The question here is which share of Ga replaced by Sc gives Al2Ga3InN6 (Cm) a formation energy of -0.6287 eV/atom, within 0.0300 eV/atom. It is answered by a series of PBE calculations in the unnamed plane-wave code. Calculations are available only at the settings 0, 33.3, 66.7 and 100 %.

The search begins at 100 %, where the result is -1.2161 eV/atom. The result of the first run, made at an end of the range, is too low. Only settings on one side are left, and 66.7 % comes next, giving -0.9951 eV/atom. The last two results, joined by a straight line, point to about 11 %. Since the nearest available setting is 0 %, the next run is made there. It gives -0.6163 eV/atom. That result is within the tolerance, and the search is complete after three runs.

All of the runs described so far are collected in the following table in the order in which they were made.

```
share replaced (%)  formation energy (eV/atom)
100                                    -1.2161
66.7                                   -0.9951
0                                      -0.6163
```